The question is which of 9 crystals of space group P4/mmm has a density of 8.013 g/cm³, within 0.300 g/cm³. The density is calculated for one candidate at a time with SevenNet-l3i5 in SevenNet.

The table below lists the mean atomic mass, already known, for each candidate.

| candidate | mean atomic mass (u) |
|---|---|
| CuPt | 129 |
| MgCdS2 | 50 |
| Cs2HgPbF6 | 79 |
| TaPbNO2 | 87 |
| Sr2AsF | 67 |
| YCd4AsO4 | 68 |
| BaRu2SnO6 | 55 |
| Zr3TiO8 | 37 |
| LuGa5Co | 83 |

The choice draws on earlier results for crystals of space group P4/mmm: those with a higher mean atomic mass mostly show a higher density. A first calculation, for YCd4AsO4, yields a density of 6.504 g/cm³. With the result too low, Cs2HgPbF6 is chosen for its higher mean atomic mass of 79 u. It yields 5.938 g/cm³. Against the rule of thumb, Cs2HgPbF6 takes the result further from the target. The mean atomic mass alone does not decide, and the search goes on. Since the result is below the target, the next candidate has a higher mean atomic mass. The choice is TaPbNO2 (87 u), which gives 10.613 g/cm³. The last two results, joined by a straight line, point to a mean atomic mass near 83 u. Next is LuGa5Co, whose mean atomic mass of 83 u is closest, and it gives 8.125 g/cm³. Here the search stops, since this crystal meets the target within the tolerance.